Among 12 crystals of space group R3m, we look for a volume per atom of 25.93 Å³, within 0.70 Å³. One candidate at a time, PBE calculations in VASP give the volume per atom. The following table gives the mean atomic mass, known in advance, for each candidate.

```
candidate,mean atomic mass (u)
MgGeSb2,85.1
PbTe,167.4
Ti3Br,55.9
GaS2,44.6
PtGe,133.9
LuF4,50.2
GeSn3Te4,117.4
MoF2,44.6
CdGeAs2,83.7
Al3BiO3,48.3
InAlSb2,96.3
AlGeSbH2,44.7
```

The choice of candidates follows earlier results for crystals of space group R3m, in which those with a higher mean atomic mass mostly show a larger volume per atom.

We begin with CdGeAs2 and obtain a volume per atom of 27.06 Å³. Too high, so we pick LuF4, with a lower mean atomic mass of 50.2 u, and get 15.50 Å³. Too low, so we pick Ti3Br, with a higher mean atomic mass of 55.9 u, and get 17.07 Å³. This search finds no match. Going by the results and the rule that guides the search, the wanted mean atomic mass lies between 55.9 u and 83.7 u. None of the candidates we have not yet tried fall in that window. The best result remains CdGeAs2's, at 27.06 Å³.